Our goal was a lattice parameter c of 6.8811 Å, within 0.0200 Å, for MgZn2CdSe4 (Cm). The question was which share of Se replaced by S gave this, and we found out by calculation with PBEsol in VASP 6.6.1. We could only run calculations at 0, 25, 50, 75 and 100 %, so we limited the search to these settings.

At 25 %, the first calculation gave 7.0697 Å. The value was above the target, but a single run did not show the direction to move in. We tried 50 % next and got 6.9784 Å.

From the last two points, a straight line gave about 77 % for the target. The nearest available setting was 75 %. It gave 6.8950 Å. This was within the tolerance, so the search stopped here.